**Search over thickness of a film with (10-10) faces for a target mean nearest-neighbour distance in TaMo3N4 (P-3m1)**

Calculations with PET-OMAD-S in UPET 0.3.1 were run to find the thickness of a film with (10-10) faces that brought the mean nearest-neighbour distance of TaMo3N4 (P-3m1) to 2.126 Å within 0.003 Å. No runs could be made outside the settings 4.9, 7.4, 9.9 and 12.3 Å.

Run one was done at 4.9 Å and gave 2.074 Å.

The initial setting was at one end of the range, and the result was too low. All remaining candidates lay on one side of it. The next run used 7.4 Å and gave 2.109 Å.

The result moved toward the target without reaching it. The search continued to 9.9 Å, which gave 2.119 Å.

Moving further in the same direction, a run at 12.3 Å yielded 2.126 Å.

This satisfied the target value, 2.126 Å, within the tolerance. The search was stopped after four runs.